**Selection from crystals of space group P-3m1 by density**

Which of 11 crystals of space group P-3m1 has a density of 4.18 g/cm³ within 0.20 g/cm³? To answer this, the density was calculated candidate by candidate using WC in SIESTA.

The following table lists the known mean atomic mass of each candidate.

```json
[
  {"candidate": "Sr3Nb2SnO9", "mean atomic mass (u)": 47.4},
  {"candidate": "Sr2CaSe3", "mean atomic mass (u)": 75.4},
  {"candidate": "Zn2Al3", "mean atomic mass (u)": 42.3},
  {"candidate": "Li2CuCl3", "mean atomic mass (u)": 30.6},
  {"candidate": "In2Cu9Sn", "mean atomic mass (u)": 76.7},
  {"candidate": "Cs2TiF6", "mean atomic mass (u)": 47.5},
  {"candidate": "NaLiCu2Te2", "mean atomic mass (u)": 68.7},
  {"candidate": "Cr4Sn2CN", "mean atomic mass (u)": 58.9},
  {"candidate": "GaCu6Sn", "mean atomic mass (u)": 71.2},
  {"candidate": "Hf3TiNb2N6", "mean atomic mass (u)": 71.1},
  {"candidate": "Sr3ZrNb2O9", "mean atomic mass (u)": 45.6}
]
```

Earlier results for crystals of space group P-3m1 show that those with a higher mean atomic mass mostly have a higher density. This trend guided the choice of candidates.

The first candidate is GaCu6Sn, with a density of 9.08 g/cm³. This is above the target, so a crystal with a lower mean atomic mass was chosen next: Zn2Al3, whose mean atomic mass is 42.3 u. It gives 4.09 g/cm³. This crystal meets the criterion, and the search stops here.